The question is this. At what shear strain between [110] and [001] does the mean nearest-neighbour distance of In2AsP (P-4m2) reach 2.569 Å, within 0.001 Å? We answer it with PET-OMAD-S calculations in UPET. Calculations can be run at 0, +1.2, +2.4 and +3.6 %, and at no other setting.

We start at 0 %. The result is 2.576 Å. Starting at an extreme setting gave a value that was too high. Only one direction is now open. The next run uses +1.2 % and returns 2.573 Å. On a straight line through the last two results, the target lies at about +2.8 %. At +2.4 %, the nearest available setting, we get 2.570 Å. The target is met, so the search finishes.

The table below lists every run described above, in the order in which they were made.

| strain (%) | mean nearest-neighbour distance (Å) |
|---|---|
| 0 | 2.576 |
| 1.2 | 2.573 |
| 2.4 | 2.570 |